For Al (fcc), the transverse speed of sound depends on share of Al replaced by Cu. The aim is a value of 2.925 km/s, within 0.090 km/s. The calculations are done with PBEsol in the unnamed plane-wave code. The settings at which a calculation may be performed are restricted to 0, 25, 75 and 100 %.

The first result is 2.684 km/s. It comes from the run at 75 %. This is too low. One run does not show which way to go. So the second run is at 100 %. It gives 2.532 km/s. The last two runs give a straight line. That line hits the target at roughly 35 %. So the next run is at 25 %. It yields 3.113 km/s. Here the search stops without success. The results for 25 % and 75 % lie on either side of 2.925 km/s. No setting sits between these two. Neither result falls within the tolerance. Of the two, 25 % is closer, giving 3.113 km/s. A linear estimate places the target near 47 %.